Which of these 12 crystals that contain aluminium has a mean nearest-neighbour distance of 1.9080 Å, within 0.0300 Å? I calculated the mean nearest-neighbour distance with MACE-MPA-0 in MACE 0.3.16, one candidate at a time. Known mean atomic mass of the candidates:

```
candidate    structure  mean atomic mass (u)
AlCuO2        P6_3/mmc                    31
YAl4BN6           P3m1                    24
Al5P4N             R3m                    27
AlAuTeSe          P4mm                   108
Al2CuPtRu2       P-4m2                    86
ZnAlGa3CdO8        R3m                    39
TiAlBi2O6       P4/mmm                    59
Al4GaBN6            Cm                    23
AlGaHg2O4        P-3m1                    70
ScAl2GaO6           R3                    26
Al4Ag             R-3m                    43
AlGa2InAsP3         Cm                    56
```

Among crystals that contain aluminium, a higher mean atomic mass has mostly gone with a larger mean nearest-neighbour distance in earlier results, so I let that guide which candidate to try.

I started with Al4GaBN6, which gives 1.7962 Å. To bring the value up I chose AlCuO2, with a higher mean atomic mass (31 u). It gives 1.8884 Å. That matches the target of 1.9080 Å within the tolerance, so this crystal is the one, found after two runs.